### Tuning the lattice parameter c of Al8In2Sb5P5 (Cm) by share of Sb replaced by As

Aim: find the share of Sb replaced by As at which Al8In2Sb5P5 (Cm) has a lattice parameter c of 11.8158 Å (tolerance 0.0200 Å). Method: MACE-MPA-0, run in MACE 0.3.16. We are restricted to 0, 20, 60, 80 and 100 %. Any other setting cannot be run.

First run at 80 %: 11.4632 Å. That is below the target. With only one point the direction is unclear, so a second run at 100 %, giving 11.3721 Å.

A straight line through the last two runs reaches the target at about 3 %. Nearest available setting is 0 %, which gives 11.8224 Å. That meets the target of 11.8158 Å within tolerance. No further runs needed.